Sb2TeS2 (I4/mmm), mean nearest-neighbour distance. Want 2.868 Å, within 0.002 Å. Will scan pressure. PBE+D3 calculations in CP2K. We can compute at 0, 1, 2 and 3 GPa and at no other settings.

Initial setting 0 GPa. Got 2.881 Å. The result is too high. From physics, pressure usually brings the atoms closer together. So the search goes to 2 GPa. It gives 2.854 Å. A line through the last two points hits the target near 1.0 GPa. Closest option is 1 GPa. Got 2.867 Å. The result is within the tolerance. The search is finished after three runs.